## Finding a crystal with a required maximum atomic spin moment among crystals of space group P4mm

Here we search 12 crystals of space group P4mm for one with a maximum atomic spin moment of 3.10 μB, accepting a deviation of 0.20 μB. The calculations, made one candidate at a time, use PBE+U in VASP 6.6.1.

Before we begin, it is helpful to see the volume per atom of each candidate. The values in the table come from earlier calculations.

```json
[
  {"candidate": "La3ScMn2O8", "volume per atom (Å³)": 14.28},
  {"candidate": "Sr3CaMn2O8", "volume per atom (Å³)": 12.94},
  {"candidate": "KV2FeO6", "volume per atom (Å³)": 14.79},
  {"candidate": "SrCa3Mn2O8", "volume per atom (Å³)": 12.25},
  {"candidate": "Eu2Zn5Si3", "volume per atom (Å³)": 19.03},
  {"candidate": "Eu2Cu4Si3Ge", "volume per atom (Å³)": 17.47},
  {"candidate": "Gd2Al5Ga2Ag", "volume per atom (Å³)": 20.30},
  {"candidate": "Gd2Al6CuHg", "volume per atom (Å³)": 19.77},
  {"candidate": "NaV2SbO6", "volume per atom (Å³)": 13.75},
  {"candidate": "Gd2Ga7Au", "volume per atom (Å³)": 20.06},
  {"candidate": "SrEuMg5Si3", "volume per atom (Å³)": 23.91},
  {"candidate": "EuScNi4B4", "volume per atom (Å³)": 12.00}
]
```

Earlier results for crystals of space group P4mm show that those with a larger volume per atom mostly have a larger maximum atomic spin moment. We use this trend to guide our choice.

The first candidate is Gd2Ga7Au, with a calculated maximum atomic spin moment of 6.94 μB.

Since the value is too high, the next candidate should have a smaller volume per atom. We take Sr3CaMn2O8 (12.94 Å³) and find 3.01 μB.

With this result we have found the crystal we were looking for, and no further candidates need to be examined.